We have 13 crystals of space group R-3m. We want one whose effective hole mass is 1.003 mₑ, give or take 0.040 mₑ. The effective hole mass comes from LDA calculations in SIESTA 5.4.2, one crystal after another. Before these calculations, the structures had been relaxed with PBEsol. From earlier calculations, the band gap of each candidate is known:

| candidate | band gap (eV) |
|---|---|
| TiSi3O8 | 4.2 |
| Ba3Zr2Nb2O12 | 2.0 |
| GeC | 0.6 |
| Si3Ge3N8 | 2.5 |
| Ba2SrZr2Nb2O12 | 2.0 |
| Pb5Te2S3 | 0.4 |
| B | 1.4 |
| Al4GaN5 | 3.0 |
| SiGe5N8 | 2.0 |
| ScInN2 | 1.8 |
| Y4GaN5 | 0.4 |
| Sc2AlInN4 | 1.3 |
| NaTlO2 | 0.6 |

We use a trend from earlier results. In crystals of space group R-3m, the effective hole mass is mostly larger when the band gap is larger.

For Pb5Te2S3, the first candidate, the effective hole mass is 0.112 mₑ.

This is too low. So the next crystal should have a larger band gap. We take Si3Ge3N8, with band gap 2.5 eV. It gives 0.809 mₑ.

A straight line through the last two results reaches the target at a band gap near 3.1 eV. The closest candidate still left is Al4GaN5 (3.0 eV), which gives 0.994 mₑ.

Al4GaN5 gives 0.994 mₑ. This is within the tolerance, so the search ends here after three runs.